Which of 15 crystals that contain potassium has a volume per atom of 11.987 Å³, within 1.000 Å³? To answer this, the volume per atom is calculated candidate by candidate at the r2SCAN level using VASP 6.6.1. The candidates and their known values of the mean atomic mass are given in the following table.

| candidate | structure | mean atomic mass (u) |
|---|---|---|
| K3NaTe2O8 | P-3m1 | 37.4 |
| KLaZr2O6 | Amm2 | 45.6 |
| KLiNb2O6 | R3 | 32.8 |
| KScAg4O4 | I-4m2 | 58.0 |
| K4HgAsP | R3m | 66.1 |
| KNaNb2O6 | Pmma | 34.4 |
| K2SnPbH6 | P4/mmm | 41.0 |
| KI | Cmcm | 83.0 |
| KYSn2O6 | P4/mmm | 46.1 |
| K2GeBr6 | Fm-3m | 70.0 |
| K8SeS3 | Pm-3m | 40.7 |
| KYSn2O6 | Fm-3m | 46.1 |
| K4NbVAg2S8 | F222 | 48.3 |
| KHgCl3 | cubic perovskite | 69.2 |
| K2Te | antifluorite | 68.6 |

Previous results for crystals that contain potassium reveal a positive correlation: those with a higher mean atomic mass mostly exhibit a larger volume per atom. This informs the order of evaluation. We begin with KYSn2O6 (Fm-3m), for which the volume per atom is 13.063 Å³. With the value too high, a lower mean atomic mass is sought, and KLaZr2O6 (45.6 u) is selected. It returns 14.213 Å³. The result for KLaZr2O6 moved away from the target, contrary to the rule of thumb, indicating that the mean atomic mass alone does not determine the outcome. The search therefore continues. Since the result lies above the target, the next candidate should have a lower mean atomic mass. The choice is K2SnPbH6 (41.0 u), giving 17.099 Å³. K2SnPbH6 does not follow the expected trend, as its result lies further from the target. Evidently the mean atomic mass is not decisive on its own, and further candidates are calculated. Since the result lies above the target, the next candidate should have a lower mean atomic mass. The choice is KNaNb2O6 (34.4 u), giving 12.529 Å³. This crystal thus satisfies the target, and the search ends after four runs in total.